PBEsol calculations in the unnamed plane-wave code, one candidate at a time, are used to find which of 9 crystals of three elements reaches a transverse speed of sound of 2.3 km/s within 0.1 km/s.

The table gives the known mean atomic mass of every candidate.

```
candidate,structure,mean atomic mass (u)
TaMoC2,P-6,75.2
Cu2RhIr,P3m1,105.6
InAu2Pd,P3m1,153.8
NbMoN2,Imm2,54.2
AlCuIr2,P3m1,118.7
TaNbMo,P3m1,123.3
BaZrS3,Pnma,64.9
AlCuMo,Imma,62.2
Al4Ni3Ag,P4/mmm,49.0
```

Among crystals of three elements, a higher mean atomic mass has mostly gone with a lower transverse speed of sound in earlier results, and this guides the search.

1. The calculation begins with NbMoN2 and yields 5.0 km/s.
2. To lower the result, the next candidate has a higher mean atomic mass: InAu2Pd at 153.8 u, yielding 1.3 km/s.
3. The linear estimate is a mean atomic mass of about 126.9 u. TaNbMo, whose mean atomic mass is 123.3 u, comes nearest and gives 2.3 km/s.

With this result, the crystal matching 2.3 km/s is found.